Our task is to locate the pressure that brings the mean nearest-neighbour distance of TiMo (Cmmm) to 2.60 Å, within 0.01 Å, by means of PBE calculations in VASP 6.6.1. The search is restricted to the settings at which runs can be performed, namely 0, 4, 8, 12 and 16 GPa.

Starting at 12 GPa, we obtain 2.62 Å.

Because pressure usually brings the atoms closer together, a result that is too high tells us on which side of the current setting to look. The next run uses 16 GPa and yields 2.60 Å.

This value is close enough to 2.60 Å, and the search is complete after two runs.